Search over thickness of a film with (110) faces for a prescribed surface energy of CsF (rock salt)

The aim is to find the thickness of a film with (110) faces at which the surface energy of CsF (rock salt) reaches 0.457 J/m², within 0.002 J/m². This is determined by calculations with PBE+D3 in SIESTA 5.4.2. The set of admissible settings is restricted to 4.3, 8.5, 12.8 and 17.1 Å.

At 8.5 Å, the starting point, the calculation returns 0.441 J/m². The result lies below the target. To establish which way the value moves, a further run is made at 4.3 Å. It yields 0.371 J/m².

The last step went in the wrong direction, so the next run is made on the other side, at 17.1 Å. It gives 0.460 J/m². With the target bracketed by 8.5 Å and 17.1 Å, the setting 12.8 Å between them is chosen next. The result is 0.456 J/m². The result at 12.8 Å, 0.456 J/m², lies within the tolerance, and the search ends after four runs.